At which pressure does the change in volume per atom of Ni3Cu3Sn2 (R3m) reach -3.073 %, within 0.200 %? We answer this with a series of WC calculations in SIESTA 5.4.2. Because the runs could be performed only at 1.5, 3, 4.5 and 6 GPa, the search for the wanted value is restricted to these settings.

The first run, at 3 GPa, gives -1.800 %.

The value is too high. Because one run cannot indicate the direction, a second one at 4.5 GPa is needed, and it gives -2.640 %.

The previous step moved toward the target without reaching it, so we continue to 6 GPa, which yields -3.451 %.

Although the results for the adjacent settings 4.5 GPa and 6 GPa enclose the target of -3.073 %, both lie outside the tolerance, so the search found no suitable setting. The closest is 6 GPa, with -3.451 %, and a straight-line estimate puts the crossing at about 5.3 GPa.